Calculations with PET-OMAD-S+D3(BJ), carried out in UPET 0.3.1, were used to determine the biaxial strain in the (0001) plane at which the density of SiSnC2 (P6_3mc) equals 5.67 g/cm³ within 0.01 g/cm³. Calculations are available only at the following settings: -2.4, -1.6, -0.8 and 0 %.

The run at -0.8 %, the first of the series, gives 5.60 g/cm³.

As stretching a crystal usually lowers its density, and the value obtained so far was too low, the search continued with -1.6 %. The result was 5.68 g/cm³. The search therefore ends, having required two runs in total.